Setting the mean nearest-neighbour distance of LiCl (rock salt) by variation of biaxial strain in the (111) plane

Calculations (PBEsol, Quantum ESPRESSO 7.5) are used to find at which biaxial strain in the (111) plane the mean nearest-neighbour distance of LiCl (rock salt) equals 2.558 Å, to within 0.002 Å. Runs are possible only at the following settings: 0, +1, +2 and +3 %.

The search begins at 0 %, which gives 2.532 Å. Because stretching a crystal usually moves its atoms apart, and the value obtained so far is too low, the search was moved to +2 %. This run gave 2.557 Å. The target of 2.558 Å is met at +2 % (2.557 Å). Total: two runs.